Problem: find one of 12 films with (11-20) faces with an electron affinity of 3.924 eV, allowing 0.100 eV. Calculations use r2SCAN+D3(BJ)-ATM in the unnamed code, one candidate at a time.

The table lists the band gap of every candidate, taken from earlier calculations.

```
candidate          crystal structure    film  band gap (eV)
MgZn2O3(11-20)                  P3m1   4.9 Å           2.35
Zr2AuIrSn2(11-20)                R3m   4.5 Å           0.26
Y2O3(11-20)                    P-3m1  11.0 Å           3.26
Sc6TeO12(11-20)                  R-3   9.2 Å           3.80
AlGaCu2O4(11-20)               P-3m1   4.4 Å           1.13
MgSnO3(11-20)                    R-3  10.7 Å           1.98
ZnAlPS(11-20)                    R3m  13.4 Å           2.17
In4AsP3(11-20)                  P3m1   6.3 Å           1.49
KCaCO3F(11-20)                 P-6m2  10.3 Å           4.72
Ga2BSbAs2(11-20)                P3m1   9.7 Å           0.82
Ga2SbAs(11-20)                  P3m1   6.3 Å           0.71
BP(11-20)                       R-3m   6.4 Å           0.59
```

The choice is guided by a trend seen in earlier results for films with (11-20) faces: a larger band gap mostly comes with a smaller electron affinity.

For Y2O3(11-20), the first candidate, the calculation gives 1.175 eV. The result falls short of the target. We therefore choose Zr2AuIrSn2(11-20), whose band gap is smaller (0.26 eV), and obtain 3.910 eV. This is the required crystal. The search took two runs.